Among 12 crystals of space group P2/c, a crystal with a volume per atom of 7.8 Å³ (tolerance 0.2 Å³) was sought. Each candidate was calculated in turn with MACE-MPA-0 in MACE 0.3.16. The mean atomic mass was known for each candidate in advance:

```
candidate	mean atomic mass (u)
ZrHfSi4	63.7
TaGaO4	52.4
LaNbO4	49.3
HfTaSi4	78.6
FeNiB2	34.0
TiNiSi4	36.5
NbBiO4	61.0
YNbO4	41.0
ScNbO4	33.6
TaNbAs4	95.6
SrMgZnN2	41.1
Hf2SiGeO8	48.8
```

Earlier results for crystals of space group P2/c showed that those with a higher mean atomic mass mostly had a larger volume per atom. This trend was used to choose the next candidate. The search started with SrMgZnN2, which gave 14.1 Å³. To bring the value down, a lower mean atomic mass was needed. FeNiB2, at 34.0 u, was calculated and returned 7.8 Å³. This crystal satisfied the criterion, and the search was closed.